Here we search 9 crystals of space group P-6m2 for one with a maximum zone-centre phonon frequency without LO shift of 262 cm⁻¹, with a tolerance of 20 cm⁻¹. Each step is a PET-OMat-S calculation in UPET for a single candidate. Here is the volume per atom for each candidate, as found in earlier calculations.

```
candidate,volume per atom (Å³)
Al5GaN6,10.21
ScGaIn2O6,12.63
YGaN2,14.79
CuAgSn2,21.75
Ni2HgSn,17.60
Ag3BrCl2,23.32
Co6NiIr,11.38
TiTa2Nb2N5,10.80
Ti2Co2SiGe,13.77
```

Earlier results for crystals of space group P-6m2 show that those with a larger volume per atom mostly have a lower maximum zone-centre phonon frequency without LO shift. We can use this to guide our choice. Our first calculation is for Ti2Co2SiGe, with a result of 402 cm⁻¹. The result is above the target. Following the rule of thumb, we move to a larger volume per atom and choose Ni2HgSn (17.60 Å³), which gives 250 cm⁻¹. We are now close enough to the target of 262 cm⁻¹, and this crystal is the one we wanted.